**Searching point defects in crystals that contain scandium for a chosen defect formation energy**

This search goes through 8 point defects in crystals that contain scandium to find a defect formation energy of 3.333 eV, within 0.400 eV. One candidate is calculated at a time, using r2SCAN in VASP 6.6.1. Earlier calculations give the outward shift of the neighbours for each candidate, as listed below.

| candidate | crystal structure | defect | mean outward shift of neighbours (Å) |
|---|---|---|---|
| YScAlInN4 | P2/m | Y-on-Sc antisite, cell of 32 atoms | 0.07 |
| Sc2GeTe4 | I-4m2 | Ge-on-Sc antisite (site 2 of 2), cell of 35 atoms | 0.03 |
| Sc2SO2 | P6_3/mmc | Sc vacancy, cell of 29 atoms | 0.21 |
| ScCd3 | P6_3/mmc | Cd vacancy, cell of 23 atoms | -0.04 |
| ScAl2InO6 | R3 | Al vacancy (site 1 of 2), cell of 39 atoms | 0.18 |
| LuScNi2Sb2 | R3m | Ni vacancy (next to 3 Lu, 4 Sb and 1 Sc), cell of 23 atoms | -0.04 |
| YScAlN3 | Cm | Sc-on-Y antisite (site 2 of 2), cell of 24 atoms | -0.06 |
| Sc2AlIn2N5 | C2/m | In vacancy, cell of 29 atoms | 0.10 |

In point defects in crystals that contain scandium, as earlier results show, the defect formation energy mostly rises with the outward shift of the neighbours: a larger outward shift of the neighbours goes with a higher defect formation energy. This guides the search.

1. First comes the Sc-on-Y antisite in YScAlN3, with a defect formation energy of -0.772 eV.
2. Since the value is too low, the Y-on-Sc antisite in YScAlInN4 is chosen next for its larger outward shift of the neighbours, 0.07 Å. It gives 0.865 eV.
3. That is too low, so the next candidate has a larger outward shift of the neighbours: the In vacancy in Sc2AlIn2N5, with 0.10 Å. It gives 4.799 eV.

No match was found. Judging by the results so far and the rule behind the search, the outward shift of the neighbours of the wanted crystal should lie between 0.07 Å and 0.10 Å. No candidate left to try has an outward shift of the neighbours in that interval. The closest was the In vacancy in Sc2AlIn2N5, at 4.799 eV.